Solving for biaxial strain in the (001) plane: the mean nearest-neighbour distance of Ta2VC3 (Immm)

Which biaxial strain in the (001) plane yields a mean nearest-neighbour distance of 2.190 Å (within 0.003 Å) for Ta2VC3 (Immm)? We answer with PBE calculations in CP2K. The set of possible settings consists of -2.4, -1.2, 0, +1.2 and +2.4 % and nothing in between.

We start at −1.2 % and obtain 2.165 Å. The current result is too low. We use the fact that stretching a crystal usually moves its atoms apart and choose +1.2 % as the next setting. This run gives 2.181 Å. The last two runs, joined by a straight line, reach the target near +2.5 %. The run at +2.4 %, the nearest setting, returns 2.190 Å. With this run the target 2.190 Å is met within the tolerance. The search is complete after three runs.